# Finding a crystal with a set maximum zone-centre phonon frequency without LO shift among crystals that contain molybdenum

Which of 9 crystals that contain molybdenum has a maximum zone-centre phonon frequency without LO shift of 308 cm⁻¹, within 3 cm⁻¹? The search answers this by calculating one candidate at a time with EAM in LAMMPS 22 Jul 2025.

The mean nearest-neighbour distance of each candidate is known from earlier calculations. The table lists these values.

| candidate | mean nearest-neighbour distance (Å) |
|---|---|
| ZrNi6Mo (Pmm2) | 2.4755 |
| Ta3Mo2 (R-3m) | 2.7603 |
| TiTaMo (P3m1) | 2.7675 |
| CoMo3 (Immm) | 2.6275 |
| ZrCo6Mo (Pmm2) | 2.5155 |
| FeMo7 (Im-3m) | 2.7026 |
| Ta2W2Mo (Fmm2) | 2.7501 |
| NiCuMo (P3m1) | 2.5997 |
| W6Mo (C2/m) | 2.7369 |

For crystals that contain molybdenum, earlier results link mean nearest-neighbour distance and maximum zone-centre phonon frequency without LO shift. A higher value of one mostly comes with a lower value of the other. The choice of candidates follows this.

The first run is for CoMo3. It gives 269 cm⁻¹. The target is higher than this. A smaller mean nearest-neighbour distance is needed. ZrCo6Mo, with 2.5155 Å, yields 306 cm⁻¹. The target of 308 cm⁻¹ is reached within the tolerance. This crystal is the answer, found after two runs.